Among 10 crystals of space group I4/mmm, a crystal with a mean nearest-neighbour distance of 2.553 Å, within 0.030 Å, was sought by calculating the mean nearest-neighbour distance of one candidate after another with PBE in GPAW.

Each candidate's mean atomic mass, which is known in advance, appears in the following table.

| candidate | mean atomic mass (u) |
|---|---|
| LaFe2Si2 | 61.35 |
| CaMnPb2 | 127.35 |
| Na3BrCl2 | 36.63 |
| TlCu2Te2 | 117.33 |
| ScNi2Si2 | 43.70 |
| CrN | 33.00 |
| Y2InTl5 | 164.32 |
| TiAl2Mo | 49.45 |
| AlFe2Mo | 58.66 |
| BaCo2As2 | 81.01 |

For crystals of space group I4/mmm, earlier calculations indicate that the mean nearest-neighbour distance is mostly larger where the mean atomic mass is higher. The search made use of this.

For LaFe2Si2, the first crystal calculated, the mean nearest-neighbour distance is 2.474 Å. The result lies below the target, and the search moves to a higher mean atomic mass. For BaCo2As2 (81.01 u) the calculation yields 2.552 Å. The target is reached by BaCo2As2, whose value is 2.552 Å.